Maximum atomic spin moment of VSnS4 (single layer) tuned by biaxial strain in its plane

Aim of this series: the biaxial strain in its plane giving VSnS4 (single layer) a maximum atomic spin moment of 0.006 μB within 0.020 μB, found from runs with LDA in GPAW. Only the settings -0.75, 0, +0.75 and +1.5 % were available for runs.

A first calculation at 0 % gave 0.114 μB. Since the value was too high and one run gave no direction, the next run was placed at +1.5 %. Result: 0.337 μB. A straight line through the last two runs reached the target at about -0.73 %. The nearest available setting was -0.75 %, which gave 0.000 μB. The search ended here, since the result was inside the tolerance. Total: three runs.